The question here is at which thickness of a film with (10-10) faces the mean nearest-neighbour distance of VAlC2 (P6_3mc) reaches 1.946 Å, within 0.002 Å. I answered it with PET-OMat-S calculations in UPET 0.3.1. Only a fixed set of settings could be run, namely 5.7, 8.6, 11.4 and 14.3 Å.

My first calculation was made at 5.7 Å and gave 1.963 Å.
Since the first result, taken at the outermost setting, was too high, only one direction was left to explore. The next run used 11.4 Å and returned 1.936 Å.
Since the target falls between the values at 5.7 Å and 11.4 Å, the next run was at 8.6 Å, between the two. The result was 1.945 Å.
The result meets the target of 1.946 Å within the tolerance, which ended the search after three runs.

All of the calculations discussed above are summarised in the following table in order of execution.

```
thickness (Å)  mean nearest-neighbour distance (Å)
5.7                                          1.963
11.4                                         1.936
8.6                                          1.945
```